# Crystals of four elements: looking for a given minimum direct gap

Out of 11 crystals of four elements, we want one whose minimum direct gap comes to 0.21 eV, with a tolerance of 0.05 eV. The minimum direct gap is computed with rVV10 in VASP 6.6.1, one candidate after another. Before running these calculations, we relaxed all structures with PBE+D3(BJ). We already know the mean atomic mass of all candidates. Here it is:

| candidate | structure | mean atomic mass (u) |
|---|---|---|
| BiSb3Te3S3 | R3m | 105.3 |
| GaInSeS | P6_3mc | 73.9 |
| Mo4Te2Se3S3 | P3m1 | 81.0 |
| Ag4I2BrCl | I4mm | 100.1 |
| WMoSe2S2 | Cm | 83.6 |
| Bi5AsTe3Se3 | P3m1 | 145.0 |
| MgZnH4O4 | C2/m | 15.8 |
| WMo3Se7S | P3m1 | 88.0 |
| AlCuI3Br | Cm | 91.9 |
| WMo2SeS5 | P3m1 | 68.3 |
| W2MoSe2S4 | Cm | 83.3 |

For crystals of four elements, earlier results suggest that the mean atomic mass and the minimum direct gap move in opposite directions: a higher mean atomic mass mostly means a smaller minimum direct gap. The choice of candidate follows this rule.

First we calculate Ag4I2BrCl and get 0.83 eV. Too high. We pick BiSb3Te3S3, whose mean atomic mass is higher at 105.3 u, and obtain 0.34 eV. The value is above the target, so we go to a higher mean atomic mass. Bi5AsTe3Se3, with 145.0 u, gives 0.22 eV. Its value is close enough to 0.21 eV, which makes it the crystal we wanted. The search took three runs.